Setting the density of LaLuO3 (P3m1): a search over biaxial strain in the (0001) plane

At which biaxial strain in the (0001) plane does the density of LaLuO3 (P3m1) reach 8.27 g/cm³, within 0.01 g/cm³? This is answered with PBE calculations in Quantum ESPRESSO 7.5. The available settings are limited to -2.4, -1.6, -0.8 and 0 %.

The search begins at 0 %, with a result of 8.21 g/cm³. Stretching a crystal usually lowers its density. With the value too low, the next run uses -1.6 % and gives 8.33 g/cm³.

From a straight line through the two latest results, the target is expected near -0.80 %. At -0.8 %, the nearest setting available, the result is 8.27 g/cm³. This is within tolerance. The search ends.

Runs, in order of execution:

| strain (%) | density (g/cm³) |
|---|---|
| 0 | 8.21 |
| -1.6 | 8.33 |
| -0.8 | 8.27 |